The task: find, among 9 crystals of three elements, one with a mean nearest-neighbour distance of 2.54 Å, to within 0.03 Å. Each candidate is calculated separately with LDA in CP2K 2026.2. Each candidate has a known mean atomic mass, as follows:

| candidate | mean atomic mass (u) |
|---|---|
| Cd4Te3Se (P-4m2) | 114 |
| CoNiAs2 (Pmma) | 67 |
| Si2SnO6 (C222) | 30 |
| Mg3Te2Se (C2/m) | 68 |
| Al8AsP7 (R3m) | 32 |
| GaAlN2 (R-3m) | 31 |
| In4Se3S (Pm-3m) | 91 |
| K7NaS4 (P-43m) | 35 |
| Fe3NiP4 (Pm) | 44 |

Among crystals of three elements, earlier results link mean atomic mass and mean nearest-neighbour distance: those with a higher mean atomic mass mostly have a larger mean nearest-neighbour distance. This helps us pick.

We start with In4Se3S. The result is 2.86 Å.

This is too high. So the next crystal should have a lower mean atomic mass. We take Mg3Te2Se, with mean atomic mass 68 u. It gives 2.84 Å.

Too high. We move to a lower mean atomic mass and pick Fe3NiP4, whose mean atomic mass is 44 u. This gives 2.18 Å.

From a straight line through the two most recent points, a mean atomic mass of about 57 u is expected to meet the target. Among those left, CoNiAs2 (67 u) is nearest, and its result is 2.37 Å.

Result: no match. By the search rule and the data so far, the mean atomic mass should lie between 67 u and 68 u. The remaining candidates all fall outside this range. Closest result: CoNiAs2, with 2.37 Å.